Take Sc3InN4 (R-3m). We change its biaxial strain in the (0001) plane until the density is 5.829 g/cm³, within 0.010 g/cm³. The calculations are PET-OMAD-S+D3(BJ), done in UPET. Nothing between the listed points is computed. The available settings are -3, -2, -1 and 0 %.

The first run is at 0 %. It gives 5.657 g/cm³.

Right now we are too low. From physics, stretching a crystal usually lowers its density. So the next run should use −2 %. That run gives 5.824 g/cm³. That is close enough to the target. The search took two runs.